Screening films with (100) faces for a target ionisation energy

Among 10 films with (100) faces, we look for one with an ionisation energy within 0.05 eV of 4.68 eV. Calculations with PBE in VASP are run for one candidate at a time.

The mean nearest-neighbour distance of the candidates, from earlier calculations, is as follows.

```
candidate        crystal structure                    film  mean nearest-neighbour distance (Å)
Ga2In3As4P(100)               Imm2                   6.3 Å                               2.5500
ZrO2(100)                 P4_2/nmc                   7.2 Å                               2.0250
GaIn4As3P2(100)               Imm2                   6.4 Å                               2.5731
KMgAs(100)                  P4/nmm                   9.2 Å                               2.8824
AlGa2Sb3(100)                 Imm2                   6.6 Å                               2.6879
InCuSe2(100)                Pmn2_1                   8.3 Å                               2.4563
In5SbAs2P2(100)               Imm2                   6.6 Å                               2.6282
HfSnO4(100)                   C2/m                  15.8 Å                               2.0643
MgZnO2(100)                   Pmmn                   7.6 Å                               2.0602
Al5As2P3(100)                    –  8 Å, As at the surface                               2.3715
```

In films with (100) faces, as earlier results show, the ionisation energy is mostly lower where the mean nearest-neighbour distance is larger. This points to which candidate to take.

1. The search starts with MgZnO2(100), which gives 4.81 eV.
2. To bring the value down, we pick a crystal whose mean nearest-neighbour distance is larger: HfSnO4(100), at 2.0643 Å. The result is 5.97 eV.
3. With HfSnO4(100), the value moved away from the target instead of towards it. This shows that the mean nearest-neighbour distance does not settle the matter alone, and the search continues. Since the value is too high, we choose GaIn4As3P2(100), whose mean nearest-neighbour distance is larger, at 2.5731 Å. Its result is 4.97 eV.
4. From a straight line through the two latest results, we expect the target near a mean nearest-neighbour distance of 2.7207 Å. The nearest remaining candidate is AlGa2Sb3(100), with 2.6879 Å, which gives 4.69 eV.

This is the crystal we were looking for, so the search ends here.